Among 13 crystals that contain gold, the aim is to find one whose density is 12.13 g/cm³, within 0.50 g/cm³. Each candidate is calculated in turn with PET-OMAD-S using UPET.

The mean atomic mass of each candidate is already known and is listed below:

```
candidate,mean atomic mass (u)
La2Al2Au6SiSn (C2/m),138
InAg3Au (R3m),127
NiAu2O4 (I4_1/a),74
Au3Pd (Cu3Au type),174
K2AuBiI6 (Fm-3m),125
InAg9AuSn (P4mm),117
Au10SbAs (R32),181
AuAsO2 (R-3m),76
Au2SnBi (P-6m2),180
GaAuNCl (R3m),79
Na5AuSO2 (P4/mmm),42
In2Au3SnBi3 (P3m1),174
Cu3AuGe4 (P2/m),85
```

For crystals that contain gold, earlier results suggest that the density is mostly higher where the mean atomic mass is higher. The choice of candidates follows this trend. For the first candidate, NiAu2O4, the result is 10.58 g/cm³. That is too low, so a crystal with a higher mean atomic mass comes next: Cu3AuGe4, whose mean atomic mass is 85 u. It gives 8.77 g/cm³. Contrary to the rule of thumb, Cu3AuGe4 took the value further from the target. The mean atomic mass is evidently not the only factor, and the search goes on. Since the value is too low, the search turns to a higher mean atomic mass, choosing K2AuBiI6 (125 u). It gives 5.00 g/cm³. This step, to K2AuBiI6, went against the rule of thumb and away from the target. The mean atomic mass is therefore not everything, and the search continues. Since the value is too low, the search turns to a higher mean atomic mass, choosing Au10SbAs (181 u). It gives 17.01 g/cm³. That is too high, so a crystal with a lower mean atomic mass comes next: InAg3Au, whose mean atomic mass is 127 u. It gives 11.83 g/cm³. That matches the target of 12.13 g/cm³, and the search stops with this crystal.